### Zr3HfO8 (P-4m2): minimum direct gap against strain along [001] under uniaxial stress

We search for the strain along [001] under uniaxial stress that brings the minimum direct gap of Zr3HfO8 (P-4m2) to 4.119 eV. The tolerance is 0.005 eV. All runs use PBE in VASP 6.6.1. We can run at 0, +1.2, +2.4 and +3.6 %. No other settings are possible.

The first run, at +1.2 %, gives 4.153 eV. The value is above the target. The direction is not yet known, so a second run follows at 0 %. It gives 4.122 eV. This is close enough to the target of 4.119 eV. The search is complete.